Which of the films that contain antimony has the electron affinity I am after

Question for this entry: which of the 11 films that contain antimony reaches an electron affinity of 2.850 eV (within 0.040 eV)? Each candidate gets its own TPSS calculation in VASP. The crystal structures had been relaxed with PBE before these calculations. Earlier calculations give the following band gaps for the candidates:

```
candidate,crystal structure,film,band gap (eV)
AlGa2Sb2As(010),–,"9 Å, As at the surface",0.78
GaInSb2(11-20),P3m1,9.1 Å,0.98
Al2GaSb3(010),Imm2,19.8 Å,0.67
Al2Ga3SbN6(100),–,"10 Å, Sb at the surface",2.29
GaSb(110),zinc blende,8.8 Å,0.56
Sb4Te3Se3(010),C2/m,8.3 Å,1.13
Ge2BiSbTe5(010),Cm,12.3 Å,0.75
Al2Ga4Sb4AsP(010),–,"9 Å, P at the surface",0.77
AlSb(11-20),wurtzite,8.8 Å,1.36
Li3Sb(110),Fm-3m,18.5 Å,0.99
Ga4SbAsP2(100),–,"8 Å, Sb at the surface",1.46
```

Among films that contain antimony, a larger band gap has mostly gone with a smaller electron affinity in earlier results, so I let that guide the choice.

The first candidate is GaSb(110), and its electron affinity comes out as 3.976 eV. That is too high, so next is a crystal with a larger band gap: Ga4SbAsP2(100), at 1.46 eV. It gives 3.706 eV. To bring the value down I chose Al2Ga3SbN6(100), whose band gap of 2.29 eV is larger. Its result is 2.849 eV. Al2Ga3SbN6(100) comes out at 2.849 eV, which meets the target of 2.850 eV.